## Searching crystals of space group Pmm2 that contain silver for a wanted density of states near the Fermi level

Among 14 crystals of space group Pmm2 that contain silver, the task is to find one with a density of states near the Fermi level of 1.163 states/eV per atom, within 0.020 states/eV per atom. Candidates were run with PBE in GPAW 26.7.0, one by one. Below, each candidate is listed with its mean nearest-neighbour distance as found in earlier calculations.

| candidate | mean nearest-neighbour distance (Å) |
|---|---|
| Ni3Cu2AgSn2 | 2.649 |
| Cu3Ag3Bi2 | 2.744 |
| InCdAg2 | 2.981 |
| CuAg2Sn | 2.877 |
| Ag3Sb | 2.965 |
| Ag5PdSn2 | 2.902 |
| In2Cu3Ag3 | 2.792 |
| Al2Cu3Ag3 | 2.684 |
| InAg5Sn2 | 2.989 |
| CuAg5Sn2 | 2.925 |
| TlCdAg2 | 2.999 |
| Ca2Ag2SbAs | 2.815 |
| AgIrW2 | 2.779 |
| Co2NiAg | 2.514 |

The choice is guided by earlier results for crystals of space group Pmm2 that contain silver. In these, crystals with a larger mean nearest-neighbour distance mostly have a lower density of states near the Fermi level.

The search begins with Cu3Ag3Bi2, which gives 0.385 states/eV per atom.

Below the target, so the search turns to a smaller mean nearest-neighbour distance. For Co2NiAg, with a mean nearest-neighbour distance of 2.514 Å, the result is 1.171 states/eV per atom.

So this is the crystal we were after, and no further candidates need checking.